Which of 9 crystals that contain niobium has a mean nearest-neighbour distance of 1.5584 Å, within 0.0300 Å? To find out, the mean nearest-neighbour distance was calculated for one candidate after another with r2SCAN in VASP. The mean atomic mass was already available for all the candidates and is listed below.

| candidate | structure | mean atomic mass (u) |
|---|---|---|
| NbV3C4 | Cmmm | 37 |
| NbFeBi | half-Heusler | 119 |
| NbMoO4 | C2/m | 42 |
| Ba2SrNb2O8 | R-3m | 52 |
| NbBO4 | I4_1/amd | 28 |
| SrNbTlWO6 | F-43m | 66 |
| Ti4Nb2CN5 | P-3m1 | 38 |
| TaNbAs2O10 | Pm | 42 |
| HfNbRe2 | C2/m | 161 |

Earlier results for crystals that contain niobium show that those with a higher mean atomic mass mostly have a larger mean nearest-neighbour distance, and this was used to guide the choice of candidates.

1. For the first candidate, NbFeBi, the mean nearest-neighbour distance is 2.6181 Å.
2. Since the result is too high, I moved to NbBO4, whose mean atomic mass is lower at 28 u, and this gives 1.5710 Å.

As this falls within the tolerance, this crystal is the one sought, and no further crystals were examined.